## Dependence of the band gap of SrS (rock salt) on share of S replaced by Te

Calculations with PBE+D3(BJ) in PySCF are used to find the share of S replaced by Te at which SrS (rock salt) has a band gap of 2.43 eV, within 0.05 eV. The geometries used here were obtained from an earlier relaxation with PBEsol. Runs are possible only at the following settings: 0, 25, 50, 75 and 100 %.

The initial calculation is performed at 75 % and yields 1.96 eV.

This is too low, and one run does not show which way to go, so a second run is made at 25 %. It gives 2.41 eV.

The result is close enough to 2.43 eV, so the search is ended. In total, two runs were made.